### A search among crystals that contain niobium for a chosen density of states near the Fermi level

In this section, 14 crystals that contain niobium were searched for one with a density of states near the Fermi level of 0.82 states/eV per atom to within 0.02 states/eV per atom. The runs were made one after another with WC in FLEUR. The atomic positions and cells had been relaxed with r2SCAN before the present calculations were made.

Already known for all candidates was the mean atomic mass, as shown in the following table.

| candidate | structure | mean atomic mass (u) |
|---|---|---|
| NbAl2Ru | I-4m2 | 62 |
| Ta2NbIr | Heusler | 162 |
| BaSrTiNbO6 | F-43m | 46 |
| Nb6AlSnC2 | Fm-3m | 73 |
| Ba2NbO4 | I4/mmm | 62 |
| NbV2N3 | P-6 | 39 |
| Ta2Nb3C2N3 | Amm2 | 71 |
| TiTaNbN3 | Amm2 | 61 |
| Ta3NbRu4 | I4/mmm | 130 |
| NbVN2 | P-6m2 | 43 |
| TaNb2Mo3 | P4/mmm | 109 |
| NbMo2N3 | P-6 | 54 |
| TiNb2CN2 | I4/mmm | 46 |
| NbB | Cmcm | 52 |

In choosing among the candidates, use was made of earlier results for crystals that contain niobium: those with a higher mean atomic mass had mostly shown a higher density of states near the Fermi level.

The first crystal calculated was TiTaNbN3. Its density of states near the Fermi level came out at 0.50 states/eV per atom. As the value was below the target, TaNb2Mo3 was calculated next, having a higher mean atomic mass, 109 u. It gave 0.61 states/eV per atom. Since the result was too low, the search moved to Ta3NbRu4, a crystal with a higher mean atomic mass of 130 u. Its value was 0.83 states/eV per atom. This result met the target of 0.82 states/eV per atom within the tolerance, so the crystal sought had been identified after three runs.